### Setting the density of states near the Fermi level of Y (hcp) by adjusting the biaxial strain in the (11-20) plane

At which biaxial strain in the (11-20) plane does the density of states near the Fermi level of Y (hcp) reach 1.964 states/eV per atom, within 0.006 states/eV per atom? Calculations with PBEsol in the unnamed code answer this. Keep in mind that the crystal can be computed at -1.5, -0.75, 0, +0.75 and +1.5 % only.

The search begins with a run at 0 %, which gives 1.947 states/eV per atom.

This is too low, and a single run does not show which way to go, so a second run is made at -0.75 %. It gives 1.920 states/eV per atom.

The linear estimate from the last two runs is about +0.47 %. The closest setting we can use is +0.75 %, and there the result is 1.976 states/eV per atom.

The closest result is the one for +0.75 %, at 1.976 states/eV per atom, but it is still outside the tolerance. The target of 1.964 states/eV per atom lies between the results for the neighbouring settings 0 % and +0.75 %, and a straight line between those two results reaches it at about +0.44 %.

Every calculation mentioned above appears in the table below, listed in the order it was run.

```json
[
  {"strain (%)": 0, "DOS within 0.2 eV of the Fermi level (states/eV per atom)": 1.947},
  {"strain (%)": -0.75, "DOS within 0.2 eV of the Fermi level (states/eV per atom)": 1.920},
  {"strain (%)": 0.75, "DOS within 0.2 eV of the Fermi level (states/eV per atom)": 1.976}
]
```